The goal is the biaxial strain in the (0001) plane that brings the minimum direct gap of TaCuN2 (R-3m) to 1.125 eV, within 0.020 eV. We calculate with r2SCAN in VASP 6.6.1. A run is possible at -2.4, -1.2, 0, +1.2 and +2.4 %, and at no setting in between or beyond.

A first run at 0 % returns 1.007 eV. Since the value is too low and one run gives no direction, the next run goes to -2.4 %. It returns 0.829 eV.

A linear estimate from the last two runs puts the target near +1.6 %. We run at +1.2 %, the closest setting available, and obtain 1.077 eV. Drawing a straight line through the last two results, we expect the target at about +1.9 %. The run at +2.4 %, the nearest option, yields 1.133 eV. This value falls within the tolerance of the target, so the search ends here after four runs.